The aim is to find the biaxial strain in the (11-20) plane at which Ga2TeSe (R-3m) has a density of 6.324 g/cm³ (tolerance 0.010 g/cm³). Calculations were run with PBEsol in VASP. The available settings are limited to -2, -1, 0, +1 and +2 %.

The first run, at 0 %, gives 6.473 g/cm³. The current value is too high, and stretching a crystal usually lowers its density. The search therefore continued with +2 %, which produced 6.322 g/cm³. As this is close enough to the target of 6.324 g/cm³, no further runs were needed.